For Sr3Ti2SnO9 (P4/mmm), the task is to find the strain along [100] under uniaxial stress at which the band gap equals 1.832 eV to within 0.005 eV. The runs below are PBE calculations done in GPAW 26.7.0. The set of allowed settings is limited to -2.4, -1.2, 0, +1.2 and +2.4 %.

A first calculation at 0 % yields 1.870 eV.

The value is above the target. With only one run, the direction is not yet known, so we try -2.4 % next, which gives 1.893 eV.

That step moved away from the target. We therefore go to the other side, to +1.2 %, which gives 1.833 eV.

This is within the tolerance, so the search ends after three runs.